## Finding the biaxial strain in the (001) plane that gives TiAlPt2 (P4/mmm) a target Fermi velocity

Question: at which biaxial strain in the (001) plane does the Fermi velocity of TiAlPt2 (P4/mmm) reach 4.42 ×10⁵ m/s, within 0.05 ×10⁵ m/s? We answer it with calculations using r2SCAN in the unnamed code. The available settings are -3, -2, -1 and 0 %. There are no runs at any other setting.

The first calculation, at 0 %, yields 3.71 ×10⁵ m/s. We started at one end of the settings and landed too low. So the search continues on the only side left, with -2 %, giving 4.42 ×10⁵ m/s. That is close enough to 4.42 ×10⁵ m/s, within the tolerance, so the search ends after two runs.